For SiCO4 (Cmmm), the pressure is sought at which the lattice parameter a equals 5.68 Å within 0.01 Å. The search uses r2SCAN+rVV10 as implemented in the unnamed code. Runs may be carried out at 0, 5, 10, 15 and 20 GPa, and at no other settings.

Starting at 0 GPa yields 5.97 Å.

It is known that pressure usually shortens the lattice parameters. With the present value too high, the search therefore moves to 5 GPa, which returns 5.85 Å.

The last two points, joined by a straight line, meet the target at around 12.1 GPa. Taking the nearest available setting, 10 GPa, the result is 5.77 Å.

A straight line through the last two runs reaches the target at about 15.6 GPa. The nearest available setting is 15 GPa, which gives 5.72 Å.

Fitting a straight line to the last two results puts the target at roughly 19.0 GPa. The closest setting that can be used is 20 GPa, and it gives 5.68 Å.

This falls within tolerance, so the search is complete after five runs.